## Finding a target formation energy among crystals that contain nitrogen

We search among 13 crystals that contain nitrogen for one with a formation energy of -0.70 eV/atom. A difference of 0.08 eV/atom is allowed. Each candidate is calculated in turn with r2SCAN+D3(BJ) in the unnamed code.

The table shows the mean nearest-neighbour distance for each candidate. These values come from earlier calculations.

| candidate | structure | mean nearest-neighbour distance (Å) |
|---|---|---|
| GaInAsN | Cm | 2.16 |
| CuH12C4N20Cl2 | P4nc | 1.23 |
| CuH12C4N20F2 | P4nc | 1.21 |
| MoN | WC type | 2.17 |
| H4C8N | P-1 | 1.17 |
| AlB3AsN3 | Pmm2 | 1.55 |
| B2PN | Amm2 | 1.58 |
| GaBSbN | P-6m2 | 2.01 |
| YScInN3 | P3m1 | 2.31 |
| Ba2SiGeN4 | I-4 | 2.02 |
| Al5AsP3N | Imm2 | 2.25 |
| B2SbN | Amm2 | 1.72 |
| YSc2InN4 | P2/m | 2.28 |

Earlier results hold a useful hint for crystals that contain nitrogen. Those with a larger mean nearest-neighbour distance tend to have a lower formation energy. So the mean nearest-neighbour distance guides the search. First we calculate YScInN3. Its formation energy is -1.40 eV/atom. This is too low. So we pick a crystal with a smaller mean nearest-neighbour distance: B2SbN, with 1.72 Å. It gives 0.58 eV/atom. Linear estimate puts the mean nearest-neighbour distance at about 2.10 Å, so GaInAsN (2.16 Å) is next. It gives -0.03 eV/atom. The value is above the target. Next comes Al5AsP3N, whose mean nearest-neighbour distance is larger at 2.25 Å. The result is -0.71 eV/atom. The result is close enough to -0.70 eV/atom, and the search stops here.